The question is which of 12 crystals of space group R-3m has a transverse speed of sound of 3.68 km/s, within 0.10 km/s. The transverse speed of sound is calculated for one candidate at a time with PET-OMat-S in UPET. Each candidate's mean atomic mass is already available and appears in the table below.

| candidate | mean atomic mass (u) |
|---|---|
| TaNb3C4 | 63.46 |
| VAlC2 | 25.49 |
| LaNdBi2 | 175.28 |
| ZrNb3N4 | 53.25 |
| NbCr4C5 | 36.09 |
| Hf5GeN8 | 76.94 |
| K4CdAs2 | 59.81 |
| NaAsSe2 | 63.96 |
| Ag2PSe | 81.42 |
| Nb6MoN7 | 53.67 |
| Ga2AsP | 61.34 |
| GaAuO2 | 74.67 |

Among crystals of space group R-3m, the mean atomic mass and the transverse speed of sound have mostly moved in opposite directions in earlier results: where the mean atomic mass is higher, the transverse speed of sound is usually lower. The search uses this as a guide. The calculation for Ag2PSe, the first candidate, gives 1.58 km/s. The value falls short, so I move to VAlC2, where the mean atomic mass is lower (25.49 u). It gives 5.88 km/s. The last two results, on a straight line, call for a mean atomic mass near 54.11 u. Nb6MoN7 comes closest with 53.67 u and gives 2.67 km/s. A straight line through the last two results puts the target at a mean atomic mass of about 44.80 u. Of those left, ZrNb3N4 comes nearest (53.25 u). It gives 3.39 km/s. Below target. The next choice is NbCr4C5, with a lower mean atomic mass of 36.09 u, giving 4.60 km/s. Summary after five runs: the search found no crystal. With 3.68 km/s as the target, the search rule and the results in hand place the wanted mean atomic mass between 36.09 u and 53.25 u, and no remaining candidate has a value there. The closest result was 3.39 km/s, for ZrNb3N4.